### Dependence of the minimum direct gap of AlGa4As3P2 (R3m) on the biaxial strain in the (0001) plane

The question here is which biaxial strain in the (0001) plane gives AlGa4As3P2 (R3m) a minimum direct gap of 0.99 eV, within 0.01 eV. It is answered by a series of PBE+D4 calculations in CP2K 2026.2. Calculations are available only at the settings -2.25, -1.5, -0.75 and 0 %.

The initial run is made at 0 % and gives 0.82 eV.

The result of the first run, made at an end of the range, is too low. Only settings on one side are left, and -1.5 % comes next, giving 0.99 eV.

This meets the target of 0.99 eV within the tolerance, and the search concludes after two runs.